## Selection of a crystal by ionisation energy from sheets that contain hafnium

The aim was to find which of 9 sheets that contain hafnium had an ionisation energy of 7.027 eV, within 0.060 eV. The ionisation energy was calculated with PBEsol in Quantum ESPRESSO 7.5, one candidate at a time.

The following table gives the band gap of the candidates, as found in earlier calculations.

\begin{tabular}{lr}
\hline
candidate & band gap (eV) \\
\hline
Hf2SnS6 & 1.027 \\
ZrHfSn2N4Cl4 & 1.416 \\
Hf3Se2S4 & 0.796 \\
Hf4TiSnS12 & 0.454 \\
Zr2Hf4Se11S & 0.431 \\
Hf2Se3S & 0.473 \\
ZrHfP2ICl & 1.071 \\
HfPtSe4 & 0.601 \\
ZrHfO4 & 4.542 \\
\hline
\end{tabular}

In earlier results for sheets that contain hafnium, those with a larger band gap had mostly shown a higher ionisation energy. The candidates were selected on this basis. Zr2Hf4Se11S was calculated first and gave 5.553 eV. A result that low called for a larger band gap. The next candidate, ZrHfSn2N4Cl4, with a band gap of 1.416 eV, gave 7.039 eV. This crystal met the tolerance, and the search stopped after two runs.